Here 15 films that contain selenium are screened for an electron affinity of 3.93 eV, within 0.04 eV. The electron affinity of each candidate is computed separately with LDA in VASP. Structural relaxation preceded these calculations and was done with r2SCAN. For each candidate, the band gap is available from earlier calculations. The table that follows gives these values.

| candidate | crystal structure | film | band gap (eV) |
|---|---|---|---|
| CuGeAsSe(11-20) | R3m | 7.9 Å | 0.27 |
| Cd2TeSe(110) | Pmn2_1 | 8.0 Å | 0.91 |
| InCuSe2(110) | I-42d | 8.2 Å | 0.62 |
| Cd3SeS2(010) | Imm2 | 12.6 Å | 1.10 |
| In2CuAsSe2(100) | I-4m2 | 8.4 Å | 0.24 |
| InAgSe2(110) | I-42d | 6.4 Å | 1.31 |
| Cd3Te2Se(010) | Imm2 | 20.2 Å | 0.72 |
| Pb3Se2S(001) | Immm | 12.8 Å | 0.85 |
| ZnHgSe2(11-20) | P3m1 | 4.1 Å | 1.91 |
| BeSe(110) | zinc blende | 20.1 Å | 2.17 |
| BeCdHgSe3(11-20) | P3m1 | 8.1 Å | 1.25 |
| LiGaSe2(110) | I-42d | 10.4 Å | 2.22 |
| ZnCu2GeSe2S2(110) | Pmn2_1 | 10.0 Å | 0.95 |
| TlAgSe(010) | Pnma | 11.5 Å | 0.92 |
| Ge2TeSe(010) | Cm | 6.1 Å | 0.76 |

Within films that contain selenium, earlier results show a trend. Those whose band gap is larger mostly have an electron affinity that is smaller. This trend guides which candidate is taken next.

1. The first candidate, Ge2TeSe(010), gives 4.55 eV.
2. The result is above the target. The next candidate, ZnHgSe2(11-20), has a larger band gap of 1.91 eV and gives 4.15 eV.
3. Since the result lies above the target, a crystal with a larger band gap is taken next: LiGaSe2(110), at 2.22 eV, which gives 3.96 eV.

This crystal is therefore the one that was sought.